The aim is to find, among 11 single layers, one with an effective hole mass of 6.2 mₑ, within 0.1 mₑ. We calculate the effective hole mass for one candidate at a time with PBE+D3(BJ) in VASP. The minimum direct gap of every candidate is already known from earlier calculations:

\begin{tabular}{lr}
\hline
candidate & minimum direct gap (eV) \\
\hline
Zr3Se2S4 & 0.891 \\
SnSb2Te2Se2 & 0.479 \\
ZrHfS4 & 1.117 \\
ZrHfN2Cl2 & 2.296 \\
GeSn3Se4S4 & 0.574 \\
Pt3SnS8 & 1.702 \\
In6Te3Se2S & 1.260 \\
ZrHf2Ti2S10 & 0.947 \\
Hf3TeSe5 & 1.258 \\
GaIn5Se5S & 1.788 \\
Ga2Sb4Te3Se6 & 0.911 \\
\hline
\end{tabular}

The choice is guided by earlier results for single layers, where the effective hole mass is mostly larger when the minimum direct gap is larger. First up is GeSn3Se4S4. Its effective hole mass comes out at 0.4 mₑ. The result is below the target, so the next candidate should have a larger minimum direct gap. ZrHfN2Cl2, with 2.296 eV, comes out at 6.1 mₑ. That matches the target of 6.2 mₑ, so the search ends here.